This section identifies which of 10 crystals that contain yttrium has an effective electron mass of 0.46 mₑ, within 0.02 mₑ. The effective electron mass is calculated for one candidate at a time with PBE in SIESTA 5.4.2. All structures had been relaxed with PBEsol prior to the calculations reported here.

The table below lists the band gap of each candidate, taken from earlier calculations.

```
candidate  structure  band gap (eV)
YSc2In2N5       C2/m          1.400
Y2GaInN4         R3m          1.051
Y2AlGaN4          Cm          1.392
YSc2Ga2N5        R3m          0.825
RbYCdN2         Ima2          0.372
YSc2GaN4        Imm2          0.340
YScGaN3           Cm          0.734
YScSi2O7        C2/m          4.630
Y2AlGaAs4         Cm          0.503
LaYSi2O7          C2          4.883
```

Among crystals that contain yttrium, a larger band gap has in earlier results mostly gone together with a larger effective electron mass, and the selection follows this relation.

The search begins with YSc2Ga2N5, whose effective electron mass comes out as 0.41 mₑ.

This is too low, so a crystal with a larger band gap is taken next: Y2AlGaN4, whose band gap is 1.392 eV. It gives 0.20 mₑ.

Against the expected trend, Y2AlGaN4 gives a result further from the target. The band gap is evidently not the only factor, and the search goes on. As the result falls short of the target, the next candidate has a larger band gap. This is YSc2In2N5, at 1.400 eV, which gives 0.47 mₑ.

The result matches the target of 0.46 mₑ within the tolerance, so this is the crystal that was looked for.